Finding a crystal with the wanted density among crystals that contain sulfur

We look for a crystal with a density of 4.75 g/cm³, give or take 0.20 g/cm³, among 14 crystals that contain sulfur. The density is computed for one candidate after another, with SCAN in VASP.

For every candidate, the mean atomic mass is known in advance. Here they are:

<table>
<tr><th>candidate</th><th>structure</th><th>mean atomic mass (u)</th></tr>
<tr><td>PbS</td><td>P6_3/mmc</td><td>119.63</td></tr>
<tr><td>CdPbS2</td><td>R3m</td><td>95.93</td></tr>
<tr><td>CdS</td><td>wurtzite</td><td>72.23</td></tr>
<tr><td>YS</td><td>rock salt</td><td>60.48</td></tr>
<tr><td>LaS</td><td>rock salt</td><td>85.48</td></tr>
<tr><td>HgS2</td><td>Pa-3</td><td>88.24</td></tr>
<tr><td>SnPb2S3</td><td>I4/mmm</td><td>104.88</td></tr>
<tr><td>HfSnSO</td><td>P3m1</td><td>86.31</td></tr>
<tr><td>La2HS2F</td><td>P-6m2</td><td>60.32</td></tr>
<tr><td>Pb4Se3S</td><td>P-6m2</td><td>137.22</td></tr>
<tr><td>TaS</td><td>NiAs type</td><td>106.50</td></tr>
<tr><td>Sc2CdS4</td><td>spinel</td><td>47.22</td></tr>
<tr><td>TaAu3Te2S2</td><td>Cmm2</td><td>136.40</td></tr>
<tr><td>MgZnSeS</td><td>R3m</td><td>50.18</td></tr>
</table>

In earlier results for crystals that contain sulfur, the ones whose mean atomic mass is higher mostly have a density that is higher, so the mean atomic mass is a useful guide here. The search begins with MgZnSeS. Its density is 3.70 g/cm³. Below the target. YS has a higher mean atomic mass, 60.48 u, and gives 4.78 g/cm³. That fits the target of 4.75 g/cm³, so this crystal is the answer.